The aim was to find, among 15 films with (010) faces that contain nickel, one whose surface energy is 1.31 J/m² to within 0.07 J/m². I used PBE in VASP and calculated one candidate at a time. Values of the mean nearest-neighbour distance from earlier calculations are available for all candidates. They are listed here.

\begin{tabular}{lrrr}
\hline
candidate & crystal structure & film & mean nearest-neighbour distance (Å) \\
\hline
NiPdSi2(010) & Pmc2\_1 & 11.9 Å & 2.350 \\
VNi2(010) & Immm & 5.3 Å & 2.491 \\
YNi(010) & Pnma & 10.3 Å & 2.609 \\
Al2NiAg(010) & C2/m & 5.7 Å & 2.505 \\
MnNiP(010) & Pnma & 6.9 Å & 2.262 \\
NiSb2(010) & Pnnm & 6.4 Å & 2.517 \\
FeNiB2(010) & Amm2 & 7.3 Å & 1.934 \\
Ni3PdSiGe(010) & P2\_1/m & 3.8 Å & 2.326 \\
Ni2Ge(010) & Pnma & 5.8 Å & 2.389 \\
NiIrSi2(010) & Pmc2\_1 & 12.0 Å & 2.329 \\
Al3CoNi2(010) & Cmmm & 18.4 Å & 2.467 \\
CoNiCuSn(010) & P2\_1/m & 4.3 Å & 2.483 \\
Al2CoNi2(010) & Imm2 & 7.0 Å & 2.418 \\
Ni3Pd2PtSi3(010) & Amm2 & 21.3 Å & 2.364 \\
BeAl2Ni3(010) & Cmmm & 12.0 Å & 2.351 \\
\hline
\end{tabular}

For films with (010) faces that contain nickel, earlier results indicate that a larger mean nearest-neighbour distance mostly goes with a smaller value of surface energy, and I chose the candidates with this in mind. A first run for NiIrSi2(010) gives 2.58 J/m². That is too high, so I turned next to a crystal with a larger mean nearest-neighbour distance: YNi(010), whose mean nearest-neighbour distance is 2.609 Å. It gives 1.27 J/m². This crystal meets the target of 1.31 J/m², and I ended the search here.